The aim here is to find the pressure that gives B2PN (P3m1) a band gap of 0.226 eV within 0.007 eV. All calculations were done with PBEsol in FLEUR. Before these calculations, I relaxed all structures with r2SCAN. Only 0, 1.5, 3 and 4.5 GPa can be used as settings.

Starting at 4.5 GPa, I obtain 0.180 eV. The value from the first run, taken at an end of the range, was too low. The settings left to try all lie on the same side of it. Of these, 1.5 GPa is next, with a result of 0.271 eV.

A straight line through the last two runs reaches the target at about 3.0 GPa. The nearest available setting is 3 GPa, which gives 0.226 eV. The value is within the tolerance, so the search was complete after three runs.